### Longitudinal speed of sound across crystals that contain titanium: looking for a match

Question for this entry: which of the 12 crystals that contain titanium reaches a longitudinal speed of sound of 7.1 km/s (within 0.2 km/s)? Each candidate gets its own PET-OMat-S calculation in UPET.

I collected the volume per atom of the candidates from earlier calculations:

\begin{tabular}{lrr}
\hline
candidate & structure & volume per atom (Å³) \\
\hline
ErTiC4 & Pmmm & 9.4 \\
Ti2AlAg & I4/mmm & 16.7 \\
HfTiVN3 & P-3m1 & 10.1 \\
TiNbCo2 & P4/mmm & 13.6 \\
TiSnSe2S2 & Cm & 24.1 \\
HfTiSi3Ge & C2 & 15.7 \\
Ca2TiRuO6 & P4/mmm & 11.8 \\
TiPdTe4 & P-3m1 & 27.0 \\
TiNiGe & half-Heusler & 15.1 \\
HfTi2CrN4 & Cmmm & 9.9 \\
TiNbSiC & R3m & 13.7 \\
Ti2AlN3 & C2/m & 9.3 \\
\hline
\end{tabular}

I go by a trend among crystals that contain titanium: a larger volume per atom usually comes with a lower longitudinal speed of sound.

First run: TiNbCo2, with a longitudinal speed of sound of 5.8 km/s. That is too low, so next is a crystal with a smaller volume per atom: HfTi2CrN4, at 9.9 Å³. It gives 7.5 km/s. The linear estimate from the last two results is a volume per atom of about 10.8 Å³. The closest remaining candidate is HfTiVN3, at 10.1 Å³, which gives 7.0 km/s. Good enough: this crystal meets the target, and it took three runs.